The task is to find, among 10 crystals that contain vanadium, one with a density of 7.72 g/cm³ to within 0.20 g/cm³. Candidates are calculated one by one with PBE in VASP 6.6.1. The known mean atomic masses of the candidates are as follows.

| candidate | mean atomic mass (u) |
|---|---|
| NbVCrN3 (P-62m) | 40 |
| HfTi2VO8 (Cmm2) | 38 |
| TaV2MoCN3 (P3m1) | 54 |
| ZrVN2 (P4/mmm) | 43 |
| VCrO3 (R3c) | 30 |
| TiVW (Imma) | 94 |
| TaNbVN3 (P-6m2) | 61 |
| V3Sn (P6_3/mmc) | 68 |
| HfV2IrO8 (C2/m) | 50 |
| NbVMn (Imma) | 66 |

For crystals that contain vanadium, earlier calculations indicate that the density is mostly higher where the mean atomic mass is higher. The selection of candidates follows this trend.

1. The first calculation, for NbVCrN3, yields 6.54 g/cm³.
2. With the result below the target, HfV2IrO8 follows, having a mean atomic mass of 50 u, which is higher. Its result is 7.64 g/cm³.

With the target of 7.72 g/cm³ met within the tolerance, the search ends here, after two runs, with this crystal.